Which of 10 crystals that contain indium has a bulk modulus of 75.7 GPa, to within 6.0 GPa? To answer this, the bulk modulus is calculated with LDA in the unnamed plane-wave code for one candidate at a time. Earlier calculations provide the formation energy for every candidate, as given in the following table.

| candidate | structure | formation energy (eV/atom) |
|---|---|---|
| Sc3InN4 | Pm-3m | −1.66 |
| Sc2AlInN4 | Pmmm | −1.42 |
| In4SeS5 | C2 | −0.63 |
| Ga3InSbP3 | R3m | −0.23 |
| GaInSb2 | P3m1 | −0.07 |
| MgZnIn4O8 | F-43m | −1.98 |
| InAlN2 | P3m1 | −0.81 |
| In4As3P | P-43m | −0.20 |
| Ga2In3As2P3 | Imm2 | −0.25 |
| In2AsP | R3m | −0.20 |

Earlier results for crystals that contain indium show that those with a higher formation energy mostly have a lower bulk modulus, and this guides the choice of candidates.

The first calculation, for MgZnIn4O8, gives a bulk modulus of 158.2 GPa. The result lies above the target. A candidate with a higher formation energy is therefore selected, namely InAlN2, at −0.81 eV/atom, and its calculation yields 171.7 GPa. The outcome for InAlN2 runs against the guiding tendency and takes the value further from the target. The formation energy is therefore an imperfect guide, and the search goes on. To lower the result, the search moves to a higher formation energy, selecting GaInSb2 (−0.07 eV/atom). The value obtained is 49.8 GPa. On a linear estimate, the target should be met at a formation energy near −0.23 eV/atom. Ga3InSbP3, with a formation energy of −0.23 eV/atom, is the nearest of the remaining crystals and gives 73.6 GPa. This crystal is therefore the one sought, and the search ends.